The aim is to find the biaxial strain in the (001) plane at which SiSn3C4 (P-43m) has a mean nearest-neighbour distance of 2.053 Å, within 0.002 Å. Each run is a PET-OMat-S calculation in UPET. Runs are possible at -2.4, -1.2, 0, +1.2 and +2.4 % only.

Run 1, at 0 %: 2.034 Å. The current value is too low. Since stretching a crystal usually moves its atoms apart, the next run uses +1.2 %, which gives 2.043 Å. A linear estimate from the last two runs puts the target near +2.5 %. The next run is at +2.4 %, the closest setting available, and gives 2.053 Å. That meets the target of 2.053 Å. Search complete.